Target ionisation energy search across films with (010) faces

We search 11 films with (010) faces for one with an ionisation energy of 6.2 eV, give or take 0.1 eV, running PBEsol in VASP 6.6.1 for one candidate at a time.

For each candidate, the band gap is already known from earlier calculations. The table collects these values.

```
candidate         crystal structure                     film  band gap (eV)
AlGaInP3(010)                  Imm2                    7.9 Å           1.14
Ga2In3AsP4(010)                Imm2                    4.1 Å           1.24
LiAsSe2(010)                     Cc                   10.8 Å           0.76
TaNbO5(010)                      Cm                    5.8 Å           2.40
ZnCd3Ge4N8(010)                   –  14 Å, Zn at the surface           1.06
Li2TiO3(010)                   Immm                    5.9 Å           1.16
Sc2AlInN4(010)                   Cm                    4.7 Å           0.87
BiSb3Te4Se2(010)                 Cm                    8.4 Å           0.74
ZrHfO4(010)                  P2_1/c                    4.8 Å           4.34
AlIn2Sb3(010)                  Imm2                   13.6 Å           0.68
La2MgTiO6(010)               P2_1/c                    5.6 Å           3.32
```

Within films with (010) faces, earlier results show that a larger band gap mostly means a higher ionisation energy. The search relies on this rule for these crystals only.

AlGaInP3(010) goes first, with an ionisation energy of 5.4 eV.

Since the value is too low, we try TaNbO5(010), which has a larger band gap (2.40 eV). Result: 6.2 eV.

That matches 6.2 eV, and the search ends with this crystal after two runs.